Finding the strain along [0001] under uniaxial stress that gives HfB2 (P6/mmm) a chosen maximum zone-centre phonon frequency without LO shift

Which strain along [0001] under uniaxial stress gives HfB2 (P6/mmm) a maximum zone-centre phonon frequency without LO shift of 840 cm⁻¹, within 1 cm⁻¹? To find out, we calculate the maximum zone-centre phonon frequency without LO shift with PBEsol in VASP at several settings. The choice is restricted to 0, +1, +2 and +3 %, since these are the only settings at which a run can be made.

The search opens with a run at 0 %, which gives 823 cm⁻¹.

An extreme setting was used first, and it produced a value below what we want. The search can only go one way from there. The next run, with +2 %, gives 835 cm⁻¹.

The last two points, joined by a straight line, reach the target at about +2.8 %. At +3 %, the nearest setting, the result is 840 cm⁻¹.

That is close enough to the target of 840 cm⁻¹, so we stop.